We look for a density of states near the Fermi level of 0.22 states/eV per atom, within 0.01 states/eV per atom, among 11 crystals of space group Amm2 that contain oxygen. Each candidate is calculated separately. The method is PBE, the program GPAW. The known values of the mean atomic mass are these:

| candidate | mean atomic mass (u) |
|---|---|
| BaCaRu2O6 | 47.55 |
| KScRu2O6 | 38.22 |
| ZrGeS3O | 46.01 |
| BaSrCu2O4 | 52.00 |
| Ba2NbFeO6 | 51.94 |
| WGeO5 | 48.07 |
| KScNb2O6 | 36.59 |
| NbFePb2O6 | 65.91 |
| TiWO5 | 44.53 |
| ZrHfS3O | 63.65 |
| NbGeO3 | 42.71 |

The mean atomic mass helps us here. In earlier results for crystals of space group Amm2 that contain oxygen, crystals with a higher mean atomic mass mostly had a lower density of states near the Fermi level.

1. We begin with KScNb2O6 and obtain 0.34 states/eV per atom.
2. This is too high. So we pick a crystal with a higher mean atomic mass: NbGeO3, with 42.71 u. It gives 0.37 states/eV per atom.
3. Against the rule of thumb, NbGeO3 takes us away from the target. The mean atomic mass is not the only factor. The search continues. To bring the value down, I go to a crystal with a higher mean atomic mass: Ba2NbFeO6 (51.94 u). It gives 0.23 states/eV per atom.

It is within the tolerance, so the search ends with this crystal.